For TiMoSiC (R3m), which pressure gives a lattice parameter a of 3.0006 Å? A result within 0.0020 Å counts. We find out with PBEsol in GPAW. The calculations can be done at 0, 1.5, 3 and 6 GPa. No other settings are available.

The first try is at 0 GPa, and it gives 3.0343 Å. The last value was too high. Since pressure usually shortens the lattice parameters, the right move is toward 3 GPa. The result there is 3.0168 Å. The linear estimate from the last two runs is about 5.8 GPa. The nearest setting is 6 GPa. There we get 3.0002 Å. That falls within the tolerance. We are done after three runs.